Which pressure gives AlInAsP (Pmm2) a mean nearest-neighbour distance of 2.4200 Å, to within 0.0030 Å? We find out by calculating with PBEsol in VASP 6.6.1. The runs are limited to 0, 1.5, 3 and 6 GPa, and nothing in between.

The first run, at 0 GPa, gives 2.4512 Å.

Right now we are too high. Here the physics helps: pressure usually brings the atoms closer together. That points us to 3 GPa, which gives 2.4184 Å. We now hit 2.4200 Å within the tolerance, which finishes the search after two runs.